Which of 16 films that contain arsenic reaches an ionisation energy of 4.654 eV, within 0.030 eV? To answer this, I computed the ionisation energy of one candidate at a time with PBE+D3(BJ) in CP2K. I took the crystal structures from earlier relaxations performed with PBE.

Earlier calculations provide the band gap for each of the candidates. These values are collected in the table below.

```
candidate           crystal structure                    film  band gap (eV)
Al4GaAs5(11-20)                   R3m                   4.1 Å           1.88
Al3Ga2SbAs4(11-20)                R3m                   4.1 Å           1.71
AlIn2As3(11-20)                  P3m1                   4.3 Å           1.73
Al2AsP(11-20)                     R3m                   9.9 Å           0.91
Al3In2Sb4As(11-20)                R3m                   8.9 Å           0.87
Al2Ga3As3P2(11-20)                R3m                   8.0 Å           1.15
TlAs(110)                           –  9 Å, As at the surface           0.28
Al2In3Sb3As2(100)                Imm2                   8.9 Å           0.74
Al3B3AsN5(11-20)                    –  9 Å, As at the surface           1.46
BAs(110)                  zinc blende                  20.4 Å           0.39
Al2GaAsN2(100)                   P2_1                  15.5 Å           1.64
Ga2SbAs(11-20)                    R3m                   4.2 Å           1.20
GaAs(110)                 zinc blende                   6.1 Å           0.35
Ga4CdAs4Se(11-20)                 R3m                   8.2 Å           1.15
In4CdAs4S(11-20)                  R3m                   6.5 Å           0.74
GaAlAs2(11-20)                    R3m                   6.1 Å           0.35
```

Among films that contain arsenic, a larger band gap has in earlier calculations mostly gone together with a higher ionisation energy, and I relied on this to choose the next candidate.

I started the search with AlIn2As3(11-20), whose ionisation energy came out as 5.190 eV. That is too high. Moving to a smaller band gap, I calculated Al2In3Sb3As2(100), whose band gap is 0.74 eV, and found 4.729 eV. The result lies above the target, which calls for a smaller band gap. I took BAs(110), at 0.39 eV, and its calculation gave 5.047 eV. With BAs(110), the value went the wrong way, despite the rule of thumb. I conclude that the band gap is not all that counts, and I continued with the remaining candidates. Since the result is above the target, the next candidate was GaAs(110), with a smaller band gap of 0.35 eV. This gave 4.978 eV. This is too high, so I turned to a crystal with a smaller band gap: TlAs(110), whose band gap is 0.28 eV. It gave 4.665 eV. This matches the target of 4.654 eV within the tolerance, so the search ended here after five runs.